## Finding the pressure at which Zr2HfGeO8 (Amm2) reaches a target lattice parameter a

The question: at which pressure does the lattice parameter a of Zr2HfGeO8 (Amm2) reach 3.562 Å, within 0.002 Å? We answer it with PBEsol calculations in Quantum ESPRESSO 7.5. The available settings are 0, 1.5, 3, 4.5 and 6 GPa. No other values can be run.

The first run is at 0 GPa. It gives 3.571 Å. The current result is too high. We know that pressure usually shortens the lattice parameters. So we move to 3 GPa. The result there is 3.555 Å. The linear estimate from the last two runs is about 1.7 GPa. We take 1.5 GPa, the closest available setting. The result is 3.563 Å. That is close enough to 3.562 Å. We stop here.